Which biaxial strain in the (0001) plane brings Mg2Zn3CdO6 (P3m1) to the wanted mean nearest-neighbour distance?

Our target is a mean nearest-neighbour distance of 2.0219 Å for Mg2Zn3CdO6 (P3m1), within 0.0006 Å. We vary the biaxial strain in the (0001) plane and calculate each setting with PBE in VASP 6.6.1. We restrict the search to 0, +1, +2 and +3 %, since the setup allows runs at these settings only.

We start at 0 % and get 2.0111 Å. The result so far is too low. Since stretching a crystal usually moves its atoms apart, the search moves to +1 %, which gives 2.0151 Å. The last two runs define a straight line that meets the target at roughly +2.7 %. We take +3 %, the nearest available setting, and obtain 2.0222 Å. The result matches 2.0219 Å within the tolerance, and the search stops after three runs.